At which thickness of a film with (001) faces does the work function of HfN (rock salt) come to 2.752 eV, within 0.030 eV? Calculations with r2SCAN+SOC in the unnamed plane-wave code are used to answer this. Geometries come from a prior relaxation with PBE. Only the following settings can be computed: 4.5, 9.1, 13.6 and 18.2 Å.

The initial run is at 13.6 Å. It gives 2.180 eV. Too low so far. To find out which way to go, a second run is made at 4.5 Å, with the result 2.737 eV. With this result the target of 2.752 eV is met within the tolerance, after two runs in total.